At which strain along [110] under uniaxial stress does ScPb2SbO6 (P4/mmm) attain a band gap of 1.999 eV, within 0.009 eV? PBEsol calculations in VASP 6.6.1 address this. Runs are available at -3, -2, -1 and 0 % and at no intermediate values.

We start at 0 % and obtain 2.172 eV. Starting from the outermost setting produced a result that was too high. This leaves one side of the range, and −1 % is tried next, giving 2.123 eV. Next comes −3 %, the setting closest to the linear estimate of about −3.5 %. It gives 1.994 eV. Since this matches the target of 1.999 eV within the tolerance, no further runs are needed.